Finding the biaxial strain in the (0001) plane that gives Al (hcp) a chosen strain normal to the plane

The aim is to set the biaxial strain in the (0001) plane so that Al (hcp) reaches a strain normal to the plane of 1.171 %, to within 0.100 %. Calculations with PBE in CP2K are used for this. Bear in mind that the runs are limited to -1, -0.5, +0.5 and +1 %.

A first calculation at −0.5 % gives 0.566 %. So far the value is too low. Since a crystal that is stretched in a plane usually gets thinner across it, the search moves to −1 %. The result is 1.103 %. That lies within the tolerance. The search is complete after two runs.